To find the pressure that brings the density of Sr2NbBiO6 (Pmm2) to 6.39 g/cm³ within 0.04 g/cm³, a series of PBEsol calculations was run in SIESTA. Calculations are, however, available only at 0, 4, 8 and 12 GPa, so the answer must be drawn from these settings alone.

We begin at 0 GPa, which gives 5.74 g/cm³. It is known that pressure raises the density. As the result obtained so far is too low, the search moves accordingly to 4 GPa, where the value is 6.09 g/cm³. A linear estimate from the last two points places the target near 7.4 GPa, so the next run is at 8 GPa, the closest setting available. It gives 6.39 g/cm³. The target of 6.39 g/cm³ is thereby met to within the tolerance, and the search stops here.